At what share of O replaced by N is the density of states near the Fermi level of NiAg2O2 (R-3m) equal to 0.485 states/eV per atom, within 0.002 states/eV per atom? PBEsol calculations in VASP give the answer. The available settings are 0, 7.14, 12.5 and 25 %, and no others can be run.

A run at 7.14 % yields 0.480 states/eV per atom. The result is too low, and a single run cannot tell which way to move. At 12.5 % it is 0.411 states/eV per atom.

The last step went the wrong way. The next run goes to the other side, at 0 %, and gives 0.485 states/eV per atom. This is within the tolerance of the target, so the search ends.

All runs described above are collected here in the order of execution.

```json
[
  {"share replaced (%)": 7.14, "DOS within 0.4 eV of the Fermi level (states/eV per atom)": 0.480},
  {"share replaced (%)": 12.5, "DOS within 0.4 eV of the Fermi level (states/eV per atom)": 0.411},
  {"share replaced (%)": 0, "DOS within 0.4 eV of the Fermi level (states/eV per atom)": 0.485}
]
```